**Which pressure gives YNi2B2C (I4/mmm) the wanted lattice parameter a**

Which pressure puts the lattice parameter a of YNi2B2C (I4/mmm) at 3.43 Å, allowing 0.01 Å either way? Runs with PBEsol in VASP provide the answer. The calculations could be run only at 0, 5, 10 and 15 GPa.

A first run at 0 GPa returns 3.51 Å. A known effect guides the next step: pressure usually shortens the lattice parameters. The value so far is too high. So the search moves to 5 GPa. That run gives 3.48 Å.

By a linear estimate, the target lies near 13.3 GPa. The next run uses the closest setting, 15 GPa. It returns 3.43 Å. This result is close enough to the target of 3.43 Å. The search is over after three runs.